# A screen of crystals that contain nitrogen by volume per atom

The goal was to find, among 11 crystals that contain nitrogen, a crystal with a volume per atom of 12.7 Å³, give or take 0.2 Å³. Candidates were calculated one by one with r2SCAN+D3(BJ) in VASP.

For each candidate, the mean atomic mass was known beforehand:

| candidate | mean atomic mass (u) |
|---|---|
| AlB7N8 (Imm2) | 13.42 |
| AlN (wurtzite) | 20.49 |
| Cu3N (ReO3 type) | 51.16 |
| GaB5P3N3 (P3m1) | 21.56 |
| InB2PN2 (P3m1) | 32.57 |
| InH2N (P3m1) | 32.71 |
| AlB4P2N3 (Cm) | 17.42 |
| CuGeH12N2O6 (P-1) | 12.38 |
| Al3B3PN5 (Cm) | 17.87 |
| AlBAsN (P-6m2) | 31.68 |
| MgGeN2 (P3m1) | 31.24 |

Previous calculations on crystals that contain nitrogen had shown a tendency for the volume per atom to be larger when the mean atomic mass was higher. That tendency guided which candidate came next. InB2PN2 was calculated first. Its volume per atom came to 10.1 Å³. That was too low, so the next candidate had a higher mean atomic mass: Cu3N, with 51.16 u. It gave 13.5 Å³. The value was too high, pointing to a lower mean atomic mass. The next candidate, InH2N with 32.71 u, gave 12.8 Å³. With that result, the search had found its crystal after three runs.